### Identifying a crystal with the target volume per atom among crystals of space group P6_3/mmc

Among 11 crystals of space group P6_3/mmc, we look for one with a volume per atom of 10.92 Å³ within 0.60 Å³, calculating candidates one at a time with PET-MAD-S 1.6 in UPET 0.3.1.

The mean atomic mass of each candidate is already known:

| candidate | mean atomic mass (u) |
|---|---|
| BeReN2 | 55.81 |
| CaIn2P2 | 66.33 |
| LiAgF2 | 38.20 |
| Zr2AlN | 55.86 |
| Nb4SiC3 | 54.47 |
| SrIn2 | 105.75 |
| Al5C3N | 20.55 |
| NaIn2 | 84.21 |
| Zr2MoN | 73.10 |
| TiNb2AlC2 | 47.45 |
| Sc2GaN3 | 33.61 |

Earlier results for crystals of space group P6_3/mmc show that those with a higher mean atomic mass mostly have a larger volume per atom, which guides the choice.

The first candidate, Nb4SiC3, gives 12.62 Å³.

Too high. The next candidate has a lower mean atomic mass: TiNb2AlC2, at 47.45 u, gives 13.03 Å³.

TiNb2AlC2 moved away from the target despite the rule of thumb, showing that the mean atomic mass does not decide alone. The search continues. Since the result is too high, we turn to a lower mean atomic mass and take LiAgF2 (38.20 u). It gives 10.95 Å³.

The search therefore ends here, with this crystal as the one sought.